For Cs2NaMoF6 (Fm-3m), find the biaxial strain in the (111) plane that gives a mean nearest-neighbour distance of 2.325 Å, within 0.001 Å. Method PBE, program unnamed. Settings other than -2.4, -1.2, 0, +1.2 and +2.4 % cannot be run.

Run 1, at 0 %, gives 2.337 Å.

Stretching a crystal usually moves its atoms apart. With the value too high, this points to −2.4 %, which gives 2.314 Å.

By a linear estimate the target lies at about −1.3 %. Next run at −1.2 %, the nearest setting: 2.326 Å.

The target of 2.325 Å is met within tolerance, so the search stops here.